### Finding the biaxial strain in the (010) plane that gives Ge2TeSe (Pmn2_1) a target minimum direct gap

We look for the biaxial strain in the (010) plane at which Ge2TeSe (Pmn2_1) has a minimum direct gap of 1.10 eV, within 0.01 eV, using evGW0@r2SCAN calculations in VASP. A relaxation with r2SCAN+rVV10 preceded these calculations and fixed the structures. Calculations are available only at the following settings: -1.2, 0, +1.2 and +2.4 %.

At 0 %, the result is 1.02 eV. The result falls short of the target. A second run at −1.2 %, needed to find the direction, yields 0.91 eV. The last two runs, joined by a straight line, point to about +0.9 %. The run at +1.2 %, the nearest setting, gives 1.10 eV. The search is complete, since the result now meets the target of 1.10 eV within the tolerance. It used three runs.